Tuning the band gap of CaF2 (fluorite) through the biaxial strain in the (111) plane

To find the biaxial strain in the (111) plane for which the band gap of CaF2 (fluorite) equals 7.37 eV within 0.01 eV, we run a series of LDA calculations in VASP 6.6.1. We can run calculations at -1, -0.5, 0, +0.5 and +1 %, and at no other settings.

We start at -1 %, which gives 7.43 eV.

Next came 0 %, which gave 7.37 eV. It was chosen because the first run, made at the outermost setting, had produced a value that was too high, leaving only the settings on one side.

That is within the tolerance, so the search stops here.